At which biaxial strain in the (0001) plane does the density of C (R-3m) reach 2.400 g/cm³, within 0.010 g/cm³? Calculations with rev-vdW-DF2 in VASP answer this. Calculations are available only at -4.5, -3, -1.5 and 0 %.

The first run, at 0 %, gives 2.234 g/cm³. The value so far is too low. Since stretching a crystal usually lowers its density, the next setting is -3 %, which gives 2.394 g/cm³. That lies close enough to the target of 2.400 g/cm³, and the search stops here.